The question here is at which strain along [110] under uniaxial stress the volume per atom of Hf4ZnSi (I422) reaches 18.47 Å³, within 0.01 Å³, and we answer it with PET-OMAD-S calculations in UPET. Because runs can only be done at -2, -1, 0, +1 and +2 %, the question has to be settled at one of these settings.

A first run at +2 % comes out at 18.70 Å³. Our current value is too high. Physics points the way here: stretching a crystal usually gives it more volume. Following that, we moved to 0 % and obtained 18.54 Å³.

The linear estimate from the last two runs is about -0.9 %. The closest setting we can use is -1 %, which yields 18.47 Å³. That is close enough to the target of 18.47 Å³, and no further runs are needed.